**Search among crystals of space group P-6m2 that contain germanium for a target elastic constant C44**

The aim was to find which of 10 crystals of space group P-6m2 that contain germanium had an elastic constant C44 of 10.7 GPa, within 1.0 GPa. The elastic constant C44 was calculated for one candidate at a time with SevenNet-l3i5 in SevenNet. For each candidate, the formation energy from earlier calculations is given here.

| candidate | formation energy (eV/atom) |
|---|---|
| Mn2CoIrGe2 | -0.22 |
| Sc2CoGeN4 | -0.61 |
| In2CdGeO6 | -1.31 |
| MgAg4Ge | -0.01 |
| CoPd2RuGe2 | -0.21 |
| Pd4GePb | -0.31 |
| Ni4GeSn | -0.20 |
| ZrCo6Si3Ge3 | -0.46 |
| Pd8SiGe3 | -0.49 |
| HfPd4Ge | -0.62 |

For crystals of space group P-6m2 that contain germanium, earlier results indicated that the elastic constant C44 is mostly lower where the formation energy is higher. This was used to pick candidates.

The search started from Ni4GeSn, which gave 9.0 GPa.

Since the value was too low, Mn2CoIrGe2 was calculated next, as its formation energy of -0.22 eV/atom was lower. The result was 11.2 GPa.

The value was within the tolerance, so this crystal was taken as the result of the search.